I searched 14 films with (001) faces for an electron affinity of 1.8 eV, allowing 0.2 eV. The calculations were made with HSE06@PBE in GPAW, one candidate after another. For the structures themselves, I relied on an earlier relaxation with PBEsol. Earlier calculations provide the band gap for all of the candidates, which I list here.

| candidate | crystal structure | film | band gap (eV) |
|---|---|---|---|
| AlHO2(001) | Pa-3 | 9.5 Å | 6.0 |
| ZrO2(001) | I4_1/amd | 8.0 Å | 5.3 |
| SnSO(001) | P2_13 | 11.5 Å | 2.0 |
| Zn3Hg2F10(001) | – | 8 Å, Hg at the surface | 4.7 |
| CaO(001) | rock salt | 7.2 Å | 4.2 |
| CsCl(001) | rock salt | 10.3 Å | 5.9 |
| MgS(001) | – | 10 Å, Mg at the surface | 4.0 |
| Al2SiO5(001) | Cmcm | 13.6 Å | 6.9 |
| GeO2(001) | Pbcn | 7.2 Å | 3.8 |
| Li2PtF6(001) | P4_2/mnm | 13.7 Å | 4.6 |
| NaSb(001) | P2_1/c | 11.0 Å | 1.3 |
| LiGaO2(001) | P4_12_12 | 9.6 Å | 4.4 |
| Na2SO4(001) | Fddd | 12.3 Å | 6.6 |
| GaInO3(001) | C2/m | 11.8 Å | 2.2 |

The search was guided by a trend seen in earlier results for films with (001) faces, namely that a larger band gap mostly comes with a smaller electron affinity. I began with Li2PtF6(001), whose electron affinity came out as 3.9 eV. Since this exceeds the target, I turned to a crystal with a larger band gap, namely Na2SO4(001) (6.6 eV), and obtained 1.8 eV. That result identifies the crystal I was looking for, and no further candidates were examined.